The task is to find the share of In replaced by Ga at which InN (zinc blende) has a bulk modulus of 179.10 GPa, within 3.00 GPa. Calculations with r2SCAN in the unnamed code provide the answer. Only the settings 0, 25, 50, 75 and 100 % are available for runs.

The search begins at 25 %, which gives 151.79 GPa. That is too low, and one run does not show which way to go, so the second run uses 75 %. It gives 179.23 GPa. This lies within the tolerance, so the search stops.